Finding the biaxial strain in the (001) plane at which the minimum direct gap of ZrPtGe (half-Heusler) is 1.754 eV, within 0.010 eV, took several LDA calculations in GPAW, which I describe below. For the structures, I took the ones previously relaxed with r2SCAN. Runs are possible only at -4.5, -3, -1.5 and 0 %, so that is the set of settings to choose from.

The first setting was -4.5 %, with a result of 1.425 eV.

With the first run at the very end of the range and its value too low, there was just one direction left to go. -1.5 % came next and gave 1.754 eV.

Since this lies within the tolerance, the search was complete after two runs.